Among 10 crystals that contain silicon, I looked for one with a minimum direct gap of 0.48 eV (within 0.07 eV), calculating candidates one by one with PBE in GPAW 26.7.0. The geometries used here come from an earlier relaxation with r2SCAN. For guidance, the table gives the known mean atomic mass of every candidate.

```
candidate	structure	mean atomic mass (u)
SiGeSnS6	Cc	45.75
Li2HgSiTe4	I-42m	94.12
HgSiH2O4	Pmc2_1	36.84
FeSi	P2_13	41.97
ZnSiP2	I-42d	38.85
Si5GeN8	Cc	23.22
SiGe5	I-4m2	65.21
SiGe	P-6m2	50.36
Mg2Si	antifluorite	25.56
SiGe3	Imm2	61.49
```

Among crystals that contain silicon, a higher mean atomic mass has generally gone together with a smaller minimum direct gap in earlier results. The selection here is guided accordingly.

For the first candidate, SiGe3, the minimum direct gap comes out as 0.16 eV.

The value is too low. Moving to a lower mean atomic mass, the next candidate was SiGe, with 50.36 u, and it gave 0.52 eV.

This is the crystal in question, and the search ends after two runs.